## On the elastic constant C33 of crystals of space group R3 and the search for a target value

To identify which of 12 crystals of space group R3 has an elastic constant C33 of 66.11 GPa within 10.00 GPa, we compute the elastic constant C33 of individual candidates sequentially with SevenNet-l3i5 in SevenNet. The following table gives the volume per atom of the candidates, taken from previous calculations.

```
candidate  volume per atom (Å³)
LuAlGa2O6                10.429
Ga2InBiO6                12.348
HfZn2SnO6                11.822
MgZnSi2O6                 9.187
Hg6Se5S                  30.238
KNaTaNbO6                13.106
Li2NbVS6                 18.617
HfZn2GeO6                10.861
HfZn2SiO6                10.537
ZrTiNi2O6                11.046
CoNi2WO6                 10.890
ScAl3O6                   9.460
```

Among crystals of space group R3, previous calculations indicate that a larger volume per atom generally accompanies a lower elastic constant C33, and the selection is made accordingly.

Calculation of the elastic constant C33 of HfZn2SnO6, the first candidate, gives 221.52 GPa. This result is too high, so a crystal with a larger volume per atom is chosen next: Li2NbVS6, with a volume per atom of 18.617 Å³. It gives 68.59 GPa. Its result meets the target of 66.11 GPa, so this is the crystal that was looked for.